Using rVV10 in the unnamed code, runs on H7C11N (P2_1/c) are made at several values of pressure until the lattice parameter b comes to 5.054 Å, within 0.010 Å. Only the settings 0, 1, 2 and 4 GPa were available for the calculations.

A first calculation was made at 0 GPa. It gave 5.128 Å. Since the value so far is too high and pressure usually shortens the lattice parameters, the search continued with 1 GPa. This run gave 5.049 Å. This result falls within the accepted tolerance around the target of 5.054 Å. No further setting was tested.